Using r2SCAN in VASP, we look for the pressure at which the lattice parameter a of PdS (P4_2/m) equals 6.3696 Å to within 0.0090 Å. Keep in mind that calculations are available only at 0, 3, 6 and 12 GPa, so the answer has to be one of these settings.

The first run, at 0 GPa, gives 6.4728 Å.

So far the result is too high. Recall that pressure usually shortens the lattice parameters. Following that, we try 3 GPa next and obtain 6.4211 Å.

Drawing a straight line through the last two results, we expect the target at about 6.0 GPa. The nearest setting we can use is 6 GPa, and it gives 6.3749 Å.

This meets the target of 6.3696 Å within the tolerance, so no further runs are needed.